Crystals of space group Immm screened for net spin moment per atom

Which of 15 crystals of space group Immm has a net spin moment per atom of 0.585 μB, within 0.060 μB? The net spin moment per atom is calculated with PBE in VASP 6.6.1, one candidate at a time. The table lists the density of states near the Fermi level of each candidate from earlier calculations.

<table>
<tr><th>candidate</th><th>DOS within 0.2 eV of the Fermi level (states/eV per atom)</th></tr>
<tr><td>CrGa4</td><td>0.54</td></tr>
<tr><td>Mg2CuO3</td><td>0.49</td></tr>
<tr><td>Ti2CrN3</td><td>0.37</td></tr>
<tr><td>Cr2MoN3</td><td>0.40</td></tr>
<tr><td>Mn2Ru3</td><td>1.14</td></tr>
<tr><td>Co2Rh</td><td>1.37</td></tr>
<tr><td>Fe3Ni2</td><td>0.86</td></tr>
<tr><td>Zr2TiS6</td><td>0.43</td></tr>
<tr><td>Mn2Ni5</td><td>1.02</td></tr>
<tr><td>Na2CuO2</td><td>0.15</td></tr>
<tr><td>Mn2Ni3</td><td>0.99</td></tr>
<tr><td>Na2CrO2</td><td>0.57</td></tr>
<tr><td>Hf2TiSe6</td><td>0.53</td></tr>
<tr><td>Co4Pd</td><td>1.11</td></tr>
<tr><td>Sr2MnO3</td><td>0.16</td></tr>
</table>

Among crystals of space group Immm, those with a higher density of states near the Fermi level mostly have a larger net spin moment per atom. We use this trend to choose the next candidate. We start with Zr2TiS6, which gives 0.025 μB. The value falls short. A higher density of states near the Fermi level should help, so Fe3Ni2 (0.86 states/eV per atom) is next. It gives 1.800 μB. A straight line through the two latest results hits the target at a density of states near the Fermi level of roughly 0.57 states/eV per atom. The best match left is Na2CrO2 with 0.57 states/eV per atom. Its value is 0.662 μB. A straight line through the last two results puts the target at a density of states near the Fermi level of about 0.55 states/eV per atom. Of the remaining candidates, CrGa4 comes nearest, at 0.54 states/eV per atom. It gives 0.604 μB. CrGa4 meets the target with 0.604 μB. That took four runs.